# Screening crystals that contain nitrogen by effective electron mass

This entry follows a search among 11 crystals that contain nitrogen for an effective electron mass of 0.230 mₑ, to within 0.030 mₑ. Each candidate was calculated in turn with PBE in SIESTA 5.4.2. For reference, here is the minimum direct gap of every candidate, taken from previous calculations.

```
candidate          minimum direct gap (eV)
ScBN2 (R3m)                            2.6
YAl4N5 (R-3m)                          1.4
ScIn3N4 (Cm)                           0.7
InB2N3 (Cm)                            2.6
YIn2N3 (P-3m1)                         0.7
MgCN2 (R-3m)                           4.7
Mg4Zr2SiSnN8 (P1)                      2.6
Ge2SnN4 (R3m)                          0.4
HfGe5N8 (Pm)                           1.3
AlGa5N6 (Cm)                           2.1
Hf2GeN4 (P2_1/m)                       1.5
```

Within crystals that contain nitrogen, the minimum direct gap and the effective electron mass have mostly risen together in earlier results: a larger minimum direct gap, a larger effective electron mass. That helps decide where to look.

First in line is YAl4N5. Its effective electron mass is 0.486 mₑ. Above the target, so the search turns to a smaller minimum direct gap. For Ge2SnN4, with a minimum direct gap of 0.4 eV, the result is 0.086 mₑ. Below the target, so the search turns to a larger minimum direct gap. For YIn2N3, with a minimum direct gap of 0.7 eV, the result is 0.103 mₑ. Since the value is too low, the next candidate should have a larger minimum direct gap. That is HfGe5N8, at 1.3 eV, and it yields 0.231 mₑ. That settles it. This crystal is the one looked for, after four runs in total.